## Which of the crystals that contain indium has the wanted elastic constant C11

Goal: an elastic constant C11 of 214 GPa, within 10 GPa, among 9 crystals that contain indium. The elastic constant C11 comes from r2SCAN+D3(BJ) calculations in the unnamed code, one candidate at a time. The following table shows the volume per atom of the candidates, as obtained in earlier calculations.

| candidate | volume per atom (Å³) |
|---|---|
| InSbTeSe2 (R3m) | 27.885 |
| In2AsP (R3m) | 26.722 |
| AgInTe2 (I-42d) | 33.471 |
| In4Se3S (P3m1) | 28.857 |
| ScInN2 (R-3m) | 11.863 |
| Al3Ga2InN6 (P31m) | 11.409 |
| InP (zinc blende) | 25.418 |
| YScInN3 (P3m1) | 12.720 |
| AlInAsP (P3m1) | 23.901 |

The choice is guided by earlier results for crystals that contain indium. In these, crystals with a larger volume per atom mostly have a lower elastic constant C11.

I start with InSbTeSe2, which gives 80 GPa. The value falls short, so I move to AlInAsP, where the volume per atom is smaller (23.901 Å³). It gives 126 GPa. That is too low, so the next candidate should have a smaller volume per atom: YScInN3, with 12.720 Å³. It gives 369 GPa. Summary after three runs: the search found no crystal. With 214 GPa as the target, the search rule and the results in hand place the wanted volume per atom between 12.720 Å³ and 23.901 Å³, and no remaining candidate has a value there. The closest result was 126 GPa, for AlInAsP.